I looked for the biaxial strain in the (001) plane at which BaSr2Sn3O9 (P4/mmm) has a volume per atom of 13.3 Å³, allowing 0.1 Å³ either way, using PBEsol in VASP 6.6.1. Only the settings -3, -1.5, 0, +1.5 and +3 % can be run, and no values in between.

At 0 %, the first calculation gave 13.6 Å³.
With the result too high, I relied on the fact that stretching a crystal usually gives it more volume. That points towards -1.5 %, which gave 13.3 Å³.
With this result the target is met within the tolerance, after two runs.